This section traces a search for the pressure at which the lattice parameter a of LaScAl2O6 (P4/mmm) equals 3.649 Å, within 0.005 Å, based on PET-MAD-S 1.6 calculations performed in UPET. It should be kept in mind that the calculations were restricted to 0, 5, 10 and 20 GPa.

The search opens with a run at 5 GPa, which gives 3.675 Å. The current value is too high, and the physics offers a clear guide here: pressure usually shortens the lattice parameters. Following this, the search turns to 20 GPa, where the value is 3.605 Å. A linear estimate from the last two results places the target near 10.6 GPa. We therefore run at 10 GPa, the closest available setting, and obtain 3.650 Å. The value falls within the tolerance, and the search stops here, having used three runs.